We look for the biaxial strain in the (001) plane that gives BiSbTe3 (P2_1/m) a mean nearest-neighbour distance of 3.0470 Å, within 0.0007 Å, using MACE-MPA-0+D3(BJ) calculations in MACE. Keep in mind that calculations are possible at -1, -0.5, 0, +0.5 and +1 % only.

The search begins at 0 %, which gives 3.0402 Å. So far the result is too low, and it is known that stretching a crystal usually moves its atoms apart. The search therefore continues with +0.5 % and obtains 3.0436 Å. Drawing a straight line through the last two results gives an estimate of about +1.00 %. We run at +1 %, the nearest available setting, and get 3.0470 Å. At +1 %, with 3.0470 Å, the target of 3.0470 Å is met. The search took three runs.